This part of the data set asks at which share of Mo replaced by Ta the mean nearest-neighbour distance of MoN (WC type) reaches 2.2007 Å, within 0.0020 Å. The answer comes from calculations with r2SCAN in GPAW. Calculations exist at 0, 33.3, 66.7 and 100 %. Settings in between were not run.

The search starts at 0 %, where the result is 2.1784 Å. The search started at one end of the available settings. That first value is too low, so the remaining candidates all lie on one side, and 66.7 % comes next. Its result is 2.2013 Å. That lies close enough to the target of 2.2007 Å, so no further runs are needed.